Volume per atom across crystals that contain oxygen: progress toward a match

Using SevenNet-l3i5 in SevenNet 0.13.0, we searched among 11 crystals that contain oxygen for one whose volume per atom is 12.717 Å³, allowing a deviation of 0.100 Å³, and calculated the candidates one by one. The mean atomic mass of every candidate is already known and is listed in the table below.

| candidate | structure | mean atomic mass (u) |
|---|---|---|
| LiScZr2O6 | I-42m | 33.03 |
| Zr2HfPb3O9 | P3m1 | 75.10 |
| HfGeO4 | I-4m2 | 52.52 |
| LuTaO4 | Cmmm | 69.99 |
| TlClO4 | F-43m | 50.64 |
| ScIn2Cu3O6 | C2/m | 46.77 |
| LiFeS2O8 | C2/m | 21.24 |
| CuSO4 | Pmn2_1 | 26.60 |
| NaInO2 | P4mm | 42.45 |
| BeSO4 | I-4 | 17.51 |
| La2CuO4 | Cmce | 57.91 |

Within crystals that contain oxygen, earlier results show the mean atomic mass and the volume per atom rising together for the most part, with a higher mean atomic mass mostly meaning a larger volume per atom, and this informed the order of the search. The search opened with TlClO4, which gave 19.639 Å³. That was higher than wanted, so the search continued with BeSO4, which has a lower mean atomic mass at 17.51 u. Its result was 12.440 Å³. A linear estimate from the latest two points places the target at a mean atomic mass of about 18.78 u, and LiFeS2O8, whose mean atomic mass of 21.24 u is closest among those left, gave 12.214 Å³. Contrary to the trend we had relied on, LiFeS2O8 moved the result away from the target, which tells us that more than the mean atomic mass is at work. We went on with the search. As that fell short of the target, CuSO4 followed, a crystal with a higher mean atomic mass (26.60 u), and it gave 12.705 Å³. That matches the target of 12.717 Å³, and the search was complete.